The task is to find the biaxial strain in the (0001) plane that brings the volume per atom of Ru (hcp) to 14.056 Å³, within 0.030 Å³. Each run is a PBE calculation in VASP 6.6.1. Only the settings 0, +1, +2 and +3 % are open to us.

At 0 %, the first run yields 13.656 Å³. At this point the value is too low. A known fact helps here: stretching a crystal usually gives it more volume. It points the search toward +2 %. The value for +2 % is 14.040 Å³. The target was 14.056 Å³. This result lies within the tolerance, so we stop after two runs.